**Search over thickness of a film with (100) faces for a prescribed ionisation energy in Ga2InAs3 (Imm2)**

Target: an ionisation energy of 5.20 eV (tolerance 0.01 eV) for Ga2InAs3 (Imm2), adjusted through the thickness of a film with (100) faces. Method: PBEsol, GPAW 26.7.0. The computed settings are restricted to 4.1, 6.1, 8.2 and 10.2 Å.

The first run, at 10.2 Å, gives 4.92 eV. An end setting was used first and its value is too low. Only one side is left to search, and 6.1 Å comes next, with 4.99 eV. The target has not yet been reached in this direction. A run further on, at 4.1 Å, gives 5.20 eV. This is within the tolerance, and the search ends after three runs.